The goal is a crystal with a longitudinal speed of sound of 4.166 km/s, within 0.200 km/s, from among 11 crystals that contain phosphorus. Each candidate is computed separately using MACE-MPA-0 in MACE 0.3.16.

Known values of mean atomic mass for the candidates are listed below.

| candidate | structure | mean atomic mass (u) |
|---|---|---|
| Li5PCl2 | P2/m | 17 |
| ZrHf4PC4 | R3m | 88 |
| B3AsP2 | Cm | 28 |
| In5As4P | Imm2 | 90 |
| Y3Sb2P | Immm | 90 |
| AlB5As2P4 | Cm | 30 |
| BP | wurtzite | 21 |
| AlGa3In2AsP5 | Cm | 58 |
| Ga2PN | P-4m2 | 46 |
| TiFeP | half-Heusler | 45 |
| Si2AsP3O14 | P1 | 22 |

Previous results for crystals that contain phosphorus relate the two properties. Those with a higher mean atomic mass mostly have a lower longitudinal speed of sound, and this directs the choice. The first candidate is AlB5As2P4. Its longitudinal speed of sound comes out as 7.754 km/s. This is too high, so a crystal with a higher mean atomic mass is next: ZrHf4PC4, with 88 u. It gives 6.312 km/s. The value lies above the target. Next comes In5As4P, which has a higher mean atomic mass, namely 90 u, and gives 4.069 km/s. This crystal fulfils the condition. The search ends after three runs.